# Searching calcium vacancies for a given defect formation energy

Which crystal, of 11 calcium vacancies, reaches a defect formation energy of 1.229 eV, within 0.300 eV? Candidates are calculated singly with PBEsol in the unnamed plane-wave code. Known values of the outward shift of the neighbours, from earlier calculations:

| candidate | crystal structure | defect | mean outward shift of neighbours (Å) |
|---|---|---|---|
| Ca3Ag3As2P | P-6 | Ca vacancy, cell of 26 atoms | -0.04 |
| BaSrCa8 | P4/m | Ca vacancy (next to 1 Ba, 9 Ca and 2 Sr), cell of 29 atoms | -0.02 |
| CaTiO3 | cubic perovskite | Ca vacancy, cell of 39 atoms | 0.12 |
| Ca3As2P | P-62m | Ca vacancy (site 2 of 2), cell of 35 atoms | 0.06 |
| SrCaF4 | P4/mmm | Ca vacancy, cell of 47 atoms | 0.26 |
| Ca2VO3 | C2/m | Ca vacancy, cell of 47 atoms | 0.13 |
| CaCuP | P6_3/mmc | Ca vacancy, cell of 23 atoms | -0.02 |
| Ca2In8Ag | P4/mmm | Ca vacancy, cell of 32 atoms | -0.10 |
| Ca2Al7Cu | P4mm | Ca vacancy (next to 12 Al and 4 Cu), cell of 39 atoms | -0.02 |
| Ca3Zn2Cu2P4 | P-3m1 | Ca vacancy (next to 6 Cu and 6 P), cell of 32 atoms | -0.01 |
| CaC2 | I4/mmm | Ca vacancy, cell of 47 atoms | 0.05 |

Earlier results for calcium vacancies show that those with a larger outward shift of the neighbours mostly have a higher defect formation energy. This guides the choice of candidate.

The Ca vacancy in Ca3As2P comes first. Its defect formation energy is 3.995 eV. The result exceeds the target, so a crystal with a smaller outward shift of the neighbours follows. The Ca vacancy in BaSrCa8, with -0.02 Å, gives 1.081 eV. That matches 1.229 eV within the tolerance. The search stops after two runs.